### Searching among crystals of space group P4mm for a chosen Young's modulus

Here the search runs over 12 crystals of space group P4mm: the aim is a Young's modulus of 104 GPa, within 4 GPa, and each candidate is calculated on its own with SevenNet-0 in SevenNet 0.13.0.

The table that follows sets out the mean nearest-neighbour distance for each candidate, taken from earlier calculations.

```
candidate   mean nearest-neighbour distance (Å)
Fe2Co3Ni3                                 2.479
Mn3Ni2Pt3                                 2.536
TiVCr2C2                                  1.951
Co3Ni3Cu2                                 2.478
Co3Ni3Ru2                                 2.515
Sr2ZrSnO6                                 2.211
Mn2Co3Ni3                                 2.494
TiTaCr2C2                                 1.955
ReMoO6                                    1.822
AlGaCoRu                                  2.510
BaSrZrNbO6                                2.238
TiNbCr2C2                                 1.952
```

The choice is guided by what earlier results show for crystals of space group P4mm: those with a larger mean nearest-neighbour distance mostly have a lower Young's modulus. The search opens with Fe2Co3Ni3, and the result is 121 GPa. To bring the value down, the next choice has a larger mean nearest-neighbour distance: Mn3Ni2Pt3, at 2.536 Å, giving 104 GPa. With that result, the search has found its crystal, after two runs.